The task was to find the pressure at which the minimum direct gap of GeBi3SbTe7 (P3m1) reached 0.27 eV, within 0.01 eV. This was determined with LDA calculations in GPAW. The crystal structures had been relaxed with rev-vdW-DF2 beforehand. Runs were possible only at 0, 1, 2 and 4 GPa.

The starting point was 0 GPa. The result was 0.35 eV. Since the first run was already at the limit of the range and gave too high a value, the remaining settings all lay in one direction. 2 GPa was selected next. Result: 0.27 eV. This satisfied the target value, 0.27 eV, within the tolerance. The search was stopped after two runs.